We looked for a crystal with a mean nearest-neighbour distance of 3.220 Å, within 0.050 Å, among 12 crystals that contain calcium. Each candidate was calculated in turn with PBE in VASP 6.6.1. The values of the mean atomic mass, known in advance for each candidate, are collected below.

```
candidate,structure,mean atomic mass (u)
CaTiCuO4,I4mm,30.8
SrCaHf2O6,P4/mmm,58.1
Ca3Ag3BiP2,P-6,79.4
CaHgP,P-62m,90.5
BaCaNb2O6,P4/mmm,45.9
CaMgO2,Fd-3m,24.1
Ca2NbRuO6,I4/m,37.0
CaMg4PbS6O24,P-3,25.6
CaHgSnSe3,P-6,99.4
CaAg,CsCl type,74.0
SrCaTiRuO6,Pmmm,37.3
CaIn10Cd,P6/mmm,108.4
```

Among crystals that contain calcium, a higher mean atomic mass had mostly gone with a larger mean nearest-neighbour distance in earlier results. The choice of candidates followed this trend.

The search began with CaHgSnSe3, which gave 2.784 Å. Too low a value led to CaIn10Cd, whose mean atomic mass of 108.4 u was higher. The calculation gave 3.239 Å. This crystal matched the target, and the search was complete after two runs.